**Finding the strain along [001] under uniaxial stress that gives Mg2AsP7 (P1) a chosen mean nearest-neighbour distance**

In this search, the setting that changes is the strain along [001] under uniaxial stress, and the goal is a mean nearest-neighbour distance of 2.265 Å for Mg2AsP7 (P1), within 0.001 Å. All runs use HSE06 in VASP 6.6.1. The calculations can only be carried out at a fixed set of settings, namely -3, -2, -1 and 0 %.

At -2 %, the starting point, the result is 2.268 Å. The value so far is too high. Since stretching a crystal usually moves its atoms apart, the next setting to try is -3 %, on the side this points to. It gives 2.265 Å. The value now falls within the accepted range around the target, so the search is complete after two runs.